Which of 11 crystals that contain titanium has a Debye temperature of 708.1 K, to within 20.0 K, is determined by calculating one candidate after another with PET-OMat-S in UPET 0.3.1.

The volume per atom of each candidate, known from earlier calculations, is listed in the following table.

```
candidate                  volume per atom (Å³)
TiMoN2 (P312)                               9.9
Zr5TiN6 (Pmmm)                             11.8
Ti3Co4Ag (R-3m)                            13.2
Ti3Pt3Si2Ge (P-62m)                        15.4
TiCrCN (R3m)                                9.4
CaTiO3 (cubic perovskite)                  11.8
Hf4TiNbN6 (P3m1)                           11.2
ZrTiNb2Si8 (C222)                          15.1
Ti2CuMo (Heusler)                          15.1
Ti4CN3 (Pm-3m)                              9.7
ZrTi2NbSi6Ge2 (C2)                         15.5
```

The choice of the next candidate was guided by earlier results for crystals that contain titanium, according to which the Debye temperature mostly falls as the volume per atom rises. Starting with Hf4TiNbN6, a value of 509.2 K is obtained. As the value falls short of the target, a candidate with a smaller volume per atom is chosen, namely Ti4CN3 (9.7 Å³), which yields 891.4 K. The straight line through the latest two results reaches the target near a volume per atom of 10.4 Å³. TiMoN2, whose volume per atom of 9.9 Å³ is the closest of the remaining candidates, is calculated next and gives 773.4 K. No further candidate was identified. On the basis of the calculated values and the rule applied throughout the search, a volume per atom between 9.9 Å³ and 11.2 Å³ would be required, and no untried crystal lies in this range. The closest value obtained was 773.4 K, for TiMoN2.